### A search among crystals that contain selenium for a chosen band gap

Among 11 crystals that contain selenium, I looked for one with a band gap of 1.3 eV, within 0.1 eV, calculating the band gap with PBEsol0 in VASP for one candidate at a time. For the structures themselves, I relied on an earlier relaxation with r2SCAN. For all candidates the mean atomic mass was already available, as follows:

| candidate | mean atomic mass (u) |
|---|---|
| Mn2Cd4Se3S3 (P3m1) | 74.38 |
| AlCuSe2 (I-42d) | 62.12 |
| InAgSe2 (I-42d) | 95.16 |
| MgSe (rock salt) | 51.64 |
| CdHgTeSe (R3m) | 129.89 |
| ScTlSe2 (R-3m) | 101.82 |
| MgHgTeSe (R3m) | 107.87 |
| CdCu2SnSe4 (I-42m) | 84.26 |
| ZrGeSn2Se4S4 (C2) | 70.45 |
| SnPb2Te2Se (Imm2) | 144.55 |
| Pb3TeSe2 (C2/c) | 151.19 |

Among crystals that contain selenium, a higher mean atomic mass has mostly gone together with a smaller band gap in earlier results, and this guided the search.

1. The first calculation, for ScTlSe2, gave 1.6 eV.
2. As the value was too high, I moved to MgHgTeSe, whose mean atomic mass of 107.87 u is higher. It gave 1.3 eV.

This is the crystal I was looking for, so the search ends here.